Which of 13 point defects in crystals that contain aluminium reaches a substitution energy of 4.61 eV, within 0.20 eV? PBEsol calculations in VASP test one candidate at a time. Earlier calculations give the change in volume per atom of each candidate:

```
candidate    crystal structure                      defect  change in volume (%)
LaAlSi                  I4_1md  Zn-doped, cell of 30 atoms                 0.702
Sc3Al2N5                  C2/m   Y-doped, cell of 30 atoms                 2.186
ZrAlWC                   P-6m2  Ta-doped, cell of 32 atoms                -1.084
AlN                   P6_3/mmc   C-doped, cell of 48 atoms                 0.783
AlAgTe2                   R-3m  Sb-doped, cell of 28 atoms                -0.293
Nb3Al                    Pm-3n  Fe-doped, cell of 32 atoms                -0.940
GaAl3N4                     Cm  Ge-doped, cell of 32 atoms                 1.189
Al5Mo                   P6_322  Pb-doped, cell of 36 atoms                 2.130
Ti2Al2RhRu3             P4/mmm  Mn-doped, cell of 32 atoms                -0.855
ScAl5N6                   C2/m   S-doped, cell of 36 atoms                 4.117
Al2GaP3                   Imm2  Si-doped, cell of 30 atoms                 0.745
LaAlO3                    R-3c  Pd-doped, cell of 40 atoms                 2.584
AlInSbN                    R3m  Se-doped, cell of 28 atoms                -0.871
```

Among point defects in crystals that contain aluminium, those whose change in volume per atom is larger have mostly shown a higher substitution energy in earlier results. The search uses this as a guide.

The search starts with Mn-doped Ti2Al2RhRu3, which gives 1.25 eV. To go up, the next choice is Ge-doped GaAl3N4, whose change in volume per atom of 1.189 % is larger. It gives 2.79 eV. Linear estimate: a change in volume per atom of about 3.605 %. Nearest remaining candidate S-doped ScAl5N6 (4.117 %), result 4.76 eV. The result meets the target of 4.61 eV, which ends the search with this crystal.